Finding the right share of W replaced by Ta for a chosen Debye temperature in WSiGe (Cm)

The goal is a Debye temperature of 473.50 K for WSiGe (Cm), give or take 3.00 K. The question is what share of W replaced by Ta gets there. We use MACE-MPA-0 calculations in MACE 0.3.16 to find out. Runs were possible at a fixed set of settings only. These were 0, 25, 50 and 75 %.

A first calculation at 75 % gives 445.38 K.
The search began at an extreme setting. The result came out too low. Only settings on one side can raise it, so 25 % is next. The new value is 492.95 K.
A straight line through the last two runs hits the target at about 45 %. The nearest available setting is 50 %. It gives 473.47 K.
That meets the target of 473.50 K, so the search is over.